# Dependence of the density of SrHfO3 (R-3) on biaxial strain in the (0001) plane

The biaxial strain in the (0001) plane is sought at which SrHfO3 (R-3) has a density of 7.01 g/cm³, with a tolerance of 0.01 g/cm³. Calculations with PBEsol in the unnamed code decide the question. Runs can be performed at -1, 0, +1 and +2 %, and at no other setting.

Run 1: at 0 %, result 7.16 g/cm³. Present result: too high. Relevant relation: stretching a crystal usually lowers its density. Next setting: +2 %. Result at +2 %: 7.01 g/cm³. The tolerance is met, and no further runs are needed. The search took two runs.